The question is at which pressure the lattice parameter a of CoSi2 (fluorite) comes to 5.2476 Å to within 0.0060 Å. It is answered by calculations with PBE in GPAW. The protocol allows calculations at 0, 5, 10 and 15 GPa and at no intermediate or further settings.

Starting at 0 GPa, the calculation yields 5.3720 Å. The current result is too high. It is known that pressure usually shortens the lattice parameters, so the search moves to 5 GPa, where the value is 5.3250 Å. The last two runs, joined by a straight line, place the target at about 13.2 GPa. At 15 GPa, the nearest setting available, the result is 5.2461 Å. This is within the tolerance, and the search ends.